One candidate at a time, r2SCAN runs in VASP 6.6.1 look for a crystal among 10 crystals of space group R3 with a density of 5.25 g/cm³, within 0.30 g/cm³. The mean atomic mass of each candidate is already known:

| candidate | mean atomic mass (u) |
|---|---|
| YTiAl2O6 | 28.7 |
| Ta3Nb3GaPt | 135.8 |
| Al9CoNi5 | 39.7 |
| RbKSn8P6O24 | 41.1 |
| AlFeBi2O6 | 59.7 |
| LaLuScAlO6 | 48.2 |
| InAu4Sb | 170.7 |
| Y2ScInO6 | 43.4 |
| Nb3AlPtW3 | 131.5 |
| Ag6AsPO6 | 60.7 |

Among crystals of space group R3, those whose mean atomic mass is higher have mostly shown a higher density in earlier results. The search uses this as a guide.

The first candidate, LaLuScAlO6, gives 6.28 g/cm³. This is too high. The next candidate should have a lower mean atomic mass. Al9CoNi5, at 39.7 u, gives 4.90 g/cm³. To go up, the next choice is Y2ScInO6, whose mean atomic mass of 43.4 u is higher. It gives 5.42 g/cm³. With this result the search has found its crystal, after three runs.